Determination of the pressure required for a target band gap in Cs2O (R-3m)

Calculations at the PBE+D3 level with CP2K were used to find the pressure for which the band gap of Cs2O (R-3m) equals 1.136 eV to within 0.030 eV. The search is limited to the values 0, 0.5, 1 and 1.5 GPa, at which calculations can be performed.

The search was started at 0 GPa, where 0.909 eV was found.

The first run was performed at an end of the range of settings and fell short of the target. The remaining candidates therefore lay on one side only, and the calculation was repeated with 1 GPa, giving 1.284 eV.

A linear estimate based on the last two results places the target near 0.61 GPa. The closest available setting is 0.5 GPa, at which 1.131 eV was obtained.

This result agrees with the target within the tolerance, so that no further runs were required.